# Choosing the pressure that gives CoNiMo2Si8 (P2/m) a target volume per atom

Suppose we need CoNiMo2Si8 (P2/m) with a volume per atom of 14.10 Å³, within 0.05 Å³. Which pressure achieves this? Calculations with MACE-MPA-0 in MACE will tell. Calculations are available only at the following settings: 0, 4, 8 and 12 GPa.

To start, we try 8 GPa, which gives 13.45 Å³. So far the result is too low. We know that pressure lowers the volume per atom. Following that, the next run uses 4 GPa and yields 13.77 Å³.

A straight line through the last two runs reaches the target at about -0.1 GPa. The nearest available setting is 0 GPa, which gives 14.12 Å³. Here the result meets the target within the tolerance, and the search is complete after three runs.